**Picking from crystals that contain iron the crystal closest to a target mean nearest-neighbour distance**

Target: a mean nearest-neighbour distance of 2.1678 Å, give or take 0.0300 Å. Candidates: 14 crystals that contain iron. Method: PET-OMat-S in UPET 0.3.1, one crystal per run. Each candidate with its mean atomic mass, which we already have:

| candidate | structure | mean atomic mass (u) |
|---|---|---|
| Fe8CN | Fm-3m | 47.28 |
| AlFeNiAg | F-43m | 62.35 |
| CaFe2S4 | I4_1/amd | 40.00 |
| Mn3FePt12 | P4/mmm | 160.10 |
| Fe3NiO4 | Pm-3m | 36.28 |
| ZrFeH2 | Cmmm | 37.27 |
| Li2Fe2SbP | P4mm | 46.38 |
| Fe4C | Pm-3m | 47.08 |
| FeCo2Au4 | R-3m | 137.37 |
| FeCo3 | Fm-3m | 58.16 |
| Fe2Pd3 | I4/mmm | 86.19 |
| RbFeCl3 | P6_3/mmc | 49.53 |
| MnFe6Pt | P4/mmm | 73.14 |
| Fe3Pt | Cu3Au type | 90.65 |

Earlier results for crystals that contain iron show that those with a higher mean atomic mass mostly have a larger mean nearest-neighbour distance. That guides the choice here.

1. We start with FeCo3, which gives 2.4437 Å.
2. Above target. Next is Fe3NiO4, with a lower mean atomic mass of 36.28 u. Result: 2.1790 Å.

This crystal meets the condition, and the search ends here.